Point defects in crystals that contain oxygen screened for a given change in volume per atom

The task was to find which of 10 point defects in crystals that contain oxygen had a change in volume per atom of 1.440 %, within 0.300 %. The change in volume per atom was calculated with MACE-MPA-0 in MACE for one candidate at a time.

We started from the distance to the site's neighbours of the candidates, which earlier calculations had already provided, as given below.

```
candidate	crystal structure	defect	mean distance to neighbours (Å)
GeSn3O8	Immm	Ga-doped, cell of 24 atoms	2.02
MnO2	P4_2nm	Pb-doped, cell of 36 atoms	2.11
Ba2ZrSnO6	Fm-3m	V-doped, cell of 40 atoms	2.01
SrNb2PbO6	P4/mmm	P-doped, cell of 30 atoms	2.31
ZrHf3O8	P1	P-doped, cell of 24 atoms	2.42
ZrO2	P4_2/nmc	12.5% N	2.12
Sr2MgSO6	Fm-3m	Cu-doped, cell of 40 atoms	2.15
SiGeO4	P-42_1m	3.12% N	1.82
Li2AlFeO4	Pmn2_1	N-doped, cell of 32 atoms	1.95
Sc6TeO12	R-3	Pb-doped, cell of 38 atoms	2.25
```

We used a trend seen in earlier results for point defects in crystals that contain oxygen: a larger distance to the site's neighbours mostly went with a larger change in volume per atom. Ga-doped GeSn3O8 was taken first, and its change in volume per atom came out at -2.517 %. Since the value was too low, the next candidate had a larger distance to the site's neighbours. This was P-doped SrNb2PbO6, with a distance to the site's neighbours of 2.31 Å, and it gave 2.932 %. Drawing a straight line through the last two results gave a distance to the site's neighbours of about 2.23 Å for the target. We chose Pb-doped Sc6TeO12, whose distance to the site's neighbours of 2.25 Å was nearest among those left, and obtained 1.686 %. This was the crystal we had been looking for, and the search ended there.